Which biaxial strain in the (111) plane gives LaAlO3 (cubic perovskite) a strain normal to the plane of 1.00 %, within 0.09 %, is the question here, and calculations with RPBE+D3 in VASP settle it. We restrict the runs to -2, -1, +1 and +2 %, and no intermediate settings are computed.

Starting at −1 %, we find 0.46 %. The value so far is too low. Since a crystal that is stretched in a plane usually gets thinner across it, the search moves to −2 %, which gives 0.94 %. This is within the tolerance of the target value, so the search ends.